Al2Cu (I4/mcm): setting the lattice parameter a by changing the share of Al replaced by Sb

The target is a lattice parameter a of 6.19 Å for Al2Cu (I4/mcm), with a tolerance of 0.01 Å. The share of Al replaced by Sb is varied, and each setting is calculated with HSE06 in the unnamed code. Only the values 0, 3.12, 6.25 and 25 % can be sampled in the calculations.

At 3.12 %, the first run gives 6.05 Å. Too low so far. To find the direction, a second run is made at 0 %, giving 6.04 Å. That step went the wrong way. Turning back, the run at 6.25 % gives 6.07 Å. A linear estimate from the last two runs puts the target near 31.2 %. The closest setting is 25 %. It gives 6.19 Å. This result lies close enough to the target of 6.19 Å. The search stops after four runs.